This memo tracks a search through 11 crystals of space group Imma for a band gap of 0.69 eV, within 0.10 eV. Each candidate is run separately with PBEsol in Quantum ESPRESSO.

From earlier calculations, the candidates have the following values of formation energy:

| candidate | formation energy (eV/atom) |
|---|---|
| BaZrO3 | −3.39 |
| HfVMn | −0.26 |
| WMoO6 | −2.08 |
| VSbSe4 | −0.42 |
| TiTaAl4 | −0.34 |
| SrZrO3 | −3.40 |
| FeNiB2 | −0.38 |
| CdAl2O4 | −2.33 |
| Rb4HCl3 | −1.53 |
| Sc2AlInN4 | −1.24 |
| ZrNbN2 | −1.59 |

Within crystals of space group Imma, the band gap is mostly smaller when the formation energy is higher, based on earlier results. We lean on that here. For the first candidate, FeNiB2, the band gap is 0.00 eV. That is too low, so we move to a crystal with a lower formation energy: VSbSe4, at −0.42 eV/atom. It gives 0.00 eV. Too low. Next is Sc2AlInN4, whose formation energy is lower at −1.24 eV/atom, and it gives 0.66 eV. That matches the target of 0.69 eV, and the search ends with this crystal.